### Matching a required elastic constant C44 within crystals that contain hafnium

Sought: one of 11 crystals that contain hafnium with an elastic constant C44 of 151 GPa, within 5 GPa. Candidates are calculated one at a time with PET-OMAD-S in UPET. Earlier calculations provide the volume per atom listed below for each candidate.

```
candidate    structure  volume per atom (Å³)
Hf3CN2          I4/mmm                11.651
Hf4CN3           Pm-3m                11.569
ZrHf2BC2          P3m1                12.899
Hf4ZnSi           I422                18.537
Hf5SiN8          F-43m                12.191
HfGaPd2        Heusler                15.928
Hf2Si4Ge3C3       P3m1                17.210
HfTaCN          P4/mmm                11.178
HfBe5           P6/mmm                10.055
Zr2HfC3         I4/mmm                12.569
Hf4Ta5VSi6          P3                16.269
```

The choice is guided by earlier results for crystals that contain hafnium: a larger volume per atom usually comes with a lower elastic constant C44.

1. Starting with Hf3CN2 gives an elastic constant C44 of 135 GPa.
2. The result lies below the target, so HfTaCN is tried next, as its volume per atom is smaller (11.178 Å³). It gives 101 GPa.
3. The result for HfTaCN moved away from the target, against the rule of thumb, so volume per atom is not all that counts. Since the value falls short, we chose HfBe5, with a smaller volume per atom of 10.055 Å³, and obtained 150 GPa.

That is close enough to the target, and this crystal is the one looked for.